# Screening of crystals of four elements for a target bulk modulus

The task was to find which of 10 crystals of four elements has a bulk modulus of 245.0 GPa, within 5.0 GPa. The bulk modulus was calculated for one candidate at a time with PBEsol in VASP.

Values of mean nearest-neighbour distance for all candidates, taken from previous calculations, were as follows.

| candidate | mean nearest-neighbour distance (Å) |
|---|---|
| BaSn2PbO6 (Fm-3m) | 2.2227 |
| Si2GeSnO8 (Immm) | 1.8264 |
| Zn2Cd2TeS3 (R3m) | 2.4268 |
| Y3Sc2InN6 (P-3m1) | 2.3306 |
| ZnCd2Te2S (I-4m2) | 2.5954 |
| Ba2ZrPdO6 (Fm-3m) | 2.1802 |
| BeCd3TeSe3 (P3m1) | 2.5075 |
| Li2YB2C (I4/mmm) | 1.9276 |
| NaSbTeSe (R3m) | 2.9534 |
| Sr2Au2AsP (P-6m2) | 2.7756 |

The candidates were ordered using a trend found in earlier results for crystals of four elements: those with a larger mean nearest-neighbour distance mostly had a lower bulk modulus.

1. A first calculation for NaSbTeSe returned 34.9 GPa.
2. To bring the value up, a smaller mean nearest-neighbour distance was needed. Li2YB2C, at 1.9276 Å, was calculated and returned 82.3 GPa.
3. Too low. The next candidate, Si2GeSnO8, had a smaller mean nearest-neighbour distance (1.8264 Å) and gave 247.7 GPa.

This crystal satisfied the criterion, and the search was closed.